Candidates: 8 films that contain selenium. Wanted: an ionisation energy of 5.2 eV, tolerance 0.1 eV. The ionisation energy is computed candidate by candidate with optB88-vdW in VASP. Relaxation of the structures preceded these runs and used PBEsol.

For each candidate, the band gap is already known from earlier calculations. The values are:

| candidate | crystal structure | film | band gap (eV) |
|---|---|---|---|
| GeSnTeSe(010) | R3m | 4.2 Å | 0.801 |
| OsSe2(001) | – | 9 Å, Se at the surface | 0.281 |
| Os3Te2Se4(001) | – | 9 Å, Te at the surface | 0.232 |
| MgPbSeS(11-20) | R3m | 8.0 Å | 1.766 |
| K2SeBr2O5(11-20) | – | 12 Å, Se at the surface | 2.260 |
| CdSe(10-10) | wurtzite | 11.2 Å | 1.094 |
| Ge5Te2Se2S(010) | Cm | 4.0 Å | 1.394 |
| Pb2SeS(110) | P4/mmm | 12.0 Å | 0.973 |

Known trend for films that contain selenium: band gap and ionisation energy mostly rise together. The choice of candidates follows this.

Candidate 1 is Pb2SeS(110). The calculated ionisation energy is 4.6 eV.

The value is too low, so the search moves to a larger band gap. MgPbSeS(11-20) has 1.766 eV, and its result is 5.3 eV.

This crystal fits. The search is complete after two runs.